I am searching for the pressure that brings the volume per atom of Si3Ge5 (P3m1) to 22.3 Å³, within 0.1 Å³. Each run is a GFN1-xTB calculation in tblite. I can only run the calculations at 0, 2, 4 and 6 GPa.

Run 1 at 2 GPa: 22.8 Å³. So far the result is too high. I know that pressure lowers the volume per atom, so the next setting to try was 4 GPa. It gave 22.3 Å³. Close enough to 22.3 Å³. Search done.